Question: which of 9 crystals of space group Pmmm that contain platinum has a net spin moment per atom of 1.4 μB, within 0.1 μB? The net spin moment per atom is calculated with PBE in FLEUR, one candidate at a time. Geometries were not relaxed here. They were taken from a relaxation with PBEsol.

Known density of states near the Fermi level, taken from earlier calculations, per candidate:

```json
[
  {"candidate": "FePd2Pt", "DOS within 0.2 eV of the Fermi level (states/eV per atom)": 0.9},
  {"candidate": "CoNiPdPt", "DOS within 0.2 eV of the Fermi level (states/eV per atom)": 1.3},
  {"candidate": "MnPd2Pt2Ru3", "DOS within 0.2 eV of the Fermi level (states/eV per atom)": 1.2},
  {"candidate": "Fe3Ni3Pt2", "DOS within 0.2 eV of the Fermi level (states/eV per atom)": 0.7},
  {"candidate": "AlCoNiPt", "DOS within 0.2 eV of the Fermi level (states/eV per atom)": 1.0},
  {"candidate": "Co2NiPt", "DOS within 0.2 eV of the Fermi level (states/eV per atom)": 1.1},
  {"candidate": "MnFe2Ni2Pt3", "DOS within 0.2 eV of the Fermi level (states/eV per atom)": 0.8},
  {"candidate": "MnFeNi5Pt", "DOS within 0.2 eV of the Fermi level (states/eV per atom)": 0.7},
  {"candidate": "AlFePtRh", "DOS within 0.2 eV of the Fermi level (states/eV per atom)": 0.8}
]
```

For crystals of space group Pmmm that contain platinum, earlier results indicate that the net spin moment per atom is mostly smaller where the density of states near the Fermi level is higher. The search uses this to decide which candidate to try.

The search starts with AlFePtRh. The result is 0.9 μB. This is too low. The next candidate is Fe3Ni3Pt2, whose density of states near the Fermi level is lower, at 0.7 states/eV per atom. It gives 1.4 μB. This crystal meets the target. Done.